The minimum direct gap of Mo2Se3S (P-6m2) is to be brought to 1.077 eV, within 0.010 eV, by choosing the biaxial strain in the (0001) plane. SCAN calculations in VASP are used. All structures were first relaxed with PBE+D3(BJ). The values were then calculated on these structures. The possible settings are -1.5, -1, -0.5 and 0 %. Values between them were not calculated.

The first run, at 0 %, gives 0.981 eV. A result that is too low at an extreme setting leaves settings on one side only. The search therefore continued with -1 %. This run gave 1.099 eV.

The results at -1 % and 0 % lie on either side of the target. So -0.5 % is tried next. It gives 1.041 eV. The search ended without a suitable setting. The settings -1 % and -0.5 % are neighbours, and the target lies between their results. Neither result is within the tolerance. The closest is -1 %, with 1.099 eV. Linear interpolation places the target of 1.077 eV at about -0.81 %.